## Crystals of space group P3m1 that contain sulfur: screening by effective hole mass

Target: an effective hole mass of 0.324 mₑ (within 0.010 mₑ) among 15 crystals of space group P3m1 that contain sulfur. Candidates are calculated one at a time with PBEsol using the unnamed plane-wave code. Earlier calculations provide the band gap for all candidates, as shown here.

| candidate | band gap (eV) |
|---|---|
| Zn3CdSe2S2 | 1.24 |
| MgZnS2 | 2.39 |
| Mg2Zn2SeS3 | 1.79 |
| Mg2Cd4SeS5 | 0.94 |
| Zn6Se5S | 1.31 |
| MgHgS2 | 0.74 |
| Zn6Te3Se2S | 0.42 |
| Be2CdHgS4 | 0.88 |
| Zn3CdSeS3 | 1.32 |
| Zn3Cd3Se2S4 | 1.11 |
| Zn5HgS6 | 0.96 |
| Zn8Se3S5 | 1.42 |
| ZnCd5Se3S3 | 0.56 |
| MgCdS2 | 1.90 |
| Mg3Zn3Se2S4 | 1.70 |

The candidates are crystals of space group P3m1 that contain sulfur. Earlier results for crystals of space group P3m1 that contain sulfur indicate that a larger band gap mostly comes with a larger effective hole mass, and this guides which candidate is tried.

1. Mg2Zn2SeS3 comes first and gives 0.411 mₑ.
2. Too high: the search moves to a smaller band gap, choosing Zn3CdSeS3 (1.32 eV). The result is 0.332 mₑ.

This matches the target of 0.324 mₑ within the tolerance, so the crystal is the one looked for.